## Target volume per atom of GeC (zinc blende) by varying the biaxial strain in the (001) plane

At which biaxial strain in the (001) plane does the volume per atom of GeC (zinc blende) reach 12.41 Å³, within 0.02 Å³? Calculations with GFN1-xTB in tblite answer this. Runs are available only at 0, +1, +2 and +3 %.

At +3 %, the starting value is 12.87 Å³. The current value is too high. Stretching a crystal usually gives it more volume, so +2 % is the next choice, and it gives 12.72 Å³. From a straight line through the last two runs, the estimate is -0.1 %. The run at 0 %, nearest to it, gives 12.42 Å³. This lies close enough to the target of 12.41 Å³, and the search is complete after three runs.